Candidates for a given band gap from crystals that contain gallium

We look for a crystal among 9 crystals that contain gallium whose band gap is 0.8 eV, to within 0.1 eV. Each candidate is calculated in turn, using WC in FLEUR. Before these calculations, all structures had been relaxed with PBE+D3(BJ).

Below, the candidates are listed with their known mean atomic mass.

\begin{tabular}{lrr}
\hline
candidate & structure & mean atomic mass (u) \\
\hline
GaCuBr2Cl2 & Cm & 60.66 \\
Ga4Tl4Se5S3 & P3m1 & 99.22 \\
GaInS2 & P6\_3mc & 62.17 \\
Ga3InSe3S & P3m1 & 74.12 \\
Ga2TeSe & R3m & 86.50 \\
Ga2SeS & P6\_3mc & 62.62 \\
Ga4Se3S & P3m1 & 68.48 \\
GaSbTeSe2 & R3m & 95.41 \\
GaIn3Se3S & P3m1 & 85.39 \\
\hline
\end{tabular}

Earlier results indicate a rule for crystals that contain gallium. Those with a higher mean atomic mass mostly show a smaller band gap. The search relies on this rule.

The search begins with Ga3InSe3S, which gives a band gap of 0.6 eV. Too low, so we move to a lower mean atomic mass. The candidate is Ga2SeS, at 62.62 u. The calculation yields 1.1 eV. The target is estimated at a mean atomic mass of about 69.52 u by a straight line through the last two points, and Ga4Se3S, with 68.48 u, is the closest remaining choice. It gives 0.8 eV. This crystal meets the requirement. The search ends after three runs.